For MgZn3O4 (Amm2), the aim is a lattice parameter c of 8.30 Å, within 0.03 Å. The question is what share of Zn replaced by Cd gets there, and SCAN calculations in VASP answer it. Runs are possible at 0, 33.3, 66.7 and 100 %, and at no other settings.

A first calculation is made at 0 %. It returns 7.74 Å.

A shortfall at the very edge of the range tells us where not to look. The search therefore continues on the one remaining side with 33.3 %, which returns 7.82 Å.

The last step went the right way but not far enough, so the next run goes further, to 66.7 %. It gives 7.90 Å.

Heading the right way but not yet there, the next calculation goes on to 100 %. It returns 8.28 Å.

Close enough: the search is complete.

All the runs mentioned so far appear in the table below, listed in the order in which they were made.

```
share replaced (%),c (Å)
0,7.74
33.3,7.82
66.7,7.90
100,8.28
```